Here we have 14 crystals of four elements, and we want the one whose band gap is 2.5 eV, give or take 0.1 eV. The band gap of each candidate gets calculated with PBE in GPAW, one after the other.

Earlier calculations have the mean nearest-neighbour distance for all the candidates, listed below.

```
candidate    structure  mean nearest-neighbour distance (Å)
TiTaNbC3         P-3m1                                2.211
HfSi2GeO8         P3m1                                1.676
ZnCd2Te2Se        P3m1                                2.666
Zn4CdTe4S         Imm2                                2.567
Ba2TiSnO6         Amm2                                2.143
Sr2HfTiO6        Fm-3m                                2.160
CdGeBiN           P3m1                                2.211
Cu3AgAu2Sn2       Amm2                                2.797
In4SbAs2P        P-42m                                2.659
Be2Ge2As3P          Pm                                2.289
MgHgTeSe           R3m                                2.679
Sr2WMoO8           I-4                                1.925
LiHgSnSb2        P-4m2                                2.948
BaZrAl2O6          R32                                2.017
```

We can lean on earlier results here. For crystals of four elements, a larger mean nearest-neighbour distance mostly comes with a smaller band gap.

1. The first candidate is Zn4CdTe4S, and it gives 0.9 eV.
2. This undershoots. The search turns to Sr2HfTiO6, whose mean nearest-neighbour distance is smaller at 2.160 Å. The result is 2.5 eV.

Here we have it: this crystal is the one we wanted.